Matching a target band gap within crystals that contain silicon

Among 11 crystals that contain silicon, I look for one whose band gap is 2.06 eV within 0.10 eV. Each candidate gets its own GLLB-SC calculation in GPAW. The crystal structures used here had been relaxed beforehand with PBE.

The mean atomic mass of all candidates is known beforehand. It is given in the following table.

```
candidate  structure  mean atomic mass (u)
ZrSi5N8           Pm                 24.55
Si2PbN4        I-42d                 45.63
Si9Sn            I-4                 37.15
Si3Ge3N8          R3                 29.59
Mg2SiSnP4        I-4                 39.91
Si10GeSn          Cm                 39.35
ZrSi4GeN8         Pm                 27.73
SiSnC2         P-4m2                 42.70
Si5Sn           P3m1                 43.19
SnSiO4        Pmn2_1                 35.13
SiGe              Cm                 50.36
```

For crystals that contain silicon, earlier results link a higher mean atomic mass to a lower value of band gap in most cases. I pick candidates with this in mind.

1. I start with ZrSi4GeN8, which gives 4.39 eV.
2. That is too high, so I take a crystal with a higher mean atomic mass next: Mg2SiSnP4, whose mean atomic mass is 39.91 u. It gives 2.76 eV.
3. Drawing a straight line through the last two points, I expect the target near a mean atomic mass of 45.14 u. I take Si2PbN4, at 45.63 u the nearest one left, and get 1.77 eV.
4. A linear estimate from the last two results gives a mean atomic mass of roughly 43.95 u. The closest remaining candidate is Si5Sn (43.19 u), which yields 0.33 eV.
5. With Si5Sn the result went the wrong way, which shows that the mean atomic mass is not the only factor. I carry on. Since the value is too low, the next candidate is SiSnC2, with a lower mean atomic mass of 42.70 u. Its result is 2.12 eV.

With this crystal the search is complete after five runs.